The question is at which pressure the lattice parameter c of GeBiSbSe4 (I-4m2) reaches 10.82 Å, within 0.02 Å. Calculations with PET-OMAD-S in UPET 0.3.1 answer it. We can run calculations at the following settings only: 0, 2, 4 and 8 GPa.

A first calculation at 8 GPa yields 10.63 Å. At this point the value is too low. The relevant fact is that pressure usually shortens the lattice parameters. This points to 4 GPa as the next setting. The run gives 10.83 Å. That meets the target of 10.82 Å. No further runs are needed.